Here the aim was a density of 9.23 g/cm³, within 0.10 g/cm³, among 11 crystals that contain indium. Each candidate was calculated in turn at the PBE+D3(BJ) level in GPAW. Already known for all candidates, the mean atomic mass is shown below.

```
candidate            mean atomic mass (u)
Ga4In2Se3S3 (Cm)                       70
ScIn2BiP2 (P-6m2)                      91
InAg (WC type)                        111
Ga5InTe5Se (Cm)                        98
InN (zinc blende)                      64
Ga6In2Se5S3 (P3m1)                     71
AlGa2In5Te3Se5 (Pm)                    95
GaInTeSe (P-6m2)                       98
GaInBi2 (P-4m2)                       151
InS (P-6m2)                            73
InAuTe2 (P-6m2)                       142
```

Earlier results for crystals that contain indium show that those with a higher mean atomic mass mostly have a higher density, and this trend guided the choice of candidates.

With InN as the first candidate, the density is 6.83 g/cm³. Next, InAg was chosen for its higher mean atomic mass of 111 u, since the previous value was too low. It yields 9.18 g/cm³. The search among crystals stopped here, with the sought crystal identified after two runs.